Using PBEsol in the unnamed code, we look for the share of P replaced by As at which the volume per atom of AlGa2P3 (I-4m2) equals 21.0 Å³ to within 0.1 Å³. For this question the available settings are 0, 33.3, 50, 83.3 and 100 %. Intermediate values cannot be run.

We start at 100 % and obtain 22.7 Å³. Because the first run already sat at the end of the range and came out too high, every remaining setting lies on one side of it. We therefore continued with 50 % and obtained 21.4 Å³. A straight line through the last two runs reaches the target at about 35 %. The nearest available setting is 33.3 %, which gives 21.0 Å³. This is within the tolerance, so the search ends here.